The aim is to find which of 12 crystals that contain magnesium has a band gap of 4.3 eV within 0.3 eV. Calculations with HSE06 in VASP treat the candidates one after the other. All calculations use structures that we first relax with PBE. The following table gives the known mean atomic mass of each candidate.

```
candidate      structure  mean atomic mass (u)
LiMgH3               R3c                  6.85
BaMg2Sb2           P-3m1                 85.89
MgZn3Cd2O6            Cm                 45.10
Mg2CdSe3           P-3m1                 66.32
Mg4TeSe3             R3m                 57.72
MgSnTe2           P4/mmm                 99.55
MgZn4SnO6             Cm                 41.71
MgSc4HfIn2O12         C2                 40.21
Mg3ZnO4             R-3m                 25.29
MgAuP               Pnma                 84.08
RbNaMg2F6         P4/mmm                 27.11
RbMgCl3         P6_3/mmc                 43.22
```

The choice of candidates follows a trend seen in earlier results for crystals that contain magnesium. In these, a higher mean atomic mass usually comes with a smaller band gap. Our first calculation, for RbNaMg2F6, gives 8.6 eV. This is too high, so we turn to a crystal with a higher mean atomic mass: Mg2CdSe3, with a mean atomic mass of 66.32 u, gives 1.7 eV. A straight line through the last two results puts the target at a mean atomic mass of about 51.55 u. Of the remaining candidates, Mg4TeSe3 comes closest (57.72 u) and gives 2.4 eV. From a straight line through the two most recent results, the target corresponds to a mean atomic mass of about 34.38 u. The closest remaining crystal is MgSc4HfIn2O12 (40.21 u), with a result of 4.2 eV. This crystal is therefore the one we look for, and the search ends.